MoSi2 (I4/mmm): setting the mean nearest-neighbour distance with the pressure

At what pressure does the mean nearest-neighbour distance of MoSi2 (I4/mmm) come to 2.566 Å, within 0.001 Å? Calculations with r2SCAN in VASP 6.6.1 answer this. The available settings are limited to 0, 4, 8 and 12 GPa.

We start at 0 GPa and get 2.585 Å. Our current value is too high, and pressure usually brings the atoms closer together. The search therefore moves to 4 GPa, which gives 2.575 Å.

A linear estimate from the last two runs points to about 7.6 GPa. The nearest setting we can use is 8 GPa, and it gives 2.566 Å. This lies within the tolerance around the target of 2.566 Å, and the search stops after three runs.

Here is a summary of all the runs above, kept in the order in which they were carried out.

| pressure (GPa) | mean nearest-neighbour distance (Å) |
|---|---|
| 0 | 2.585 |
| 4 | 2.575 |
| 8 | 2.566 |